I looked for the strain along [0001] under uniaxial stress that brings the minimum direct gap of AlInCu2O4 (R-3m) to 1.713 eV, within 0.010 eV, using LDA+U in SIESTA 5.4.2 and trying one setting after another. The geometries come from an earlier relaxation with PBEsol, not from these calculations. Bear in mind that the calculations can be set up at 0, +1, +2 and +3 % and at no other settings.

My starting point was 0 %, and the result there was 1.899 eV. With the first run at the very end of the range and its value too high, there was just one direction left to go. +2 % came next and gave 1.709 eV. Since this lies within the tolerance, the search was complete after two runs.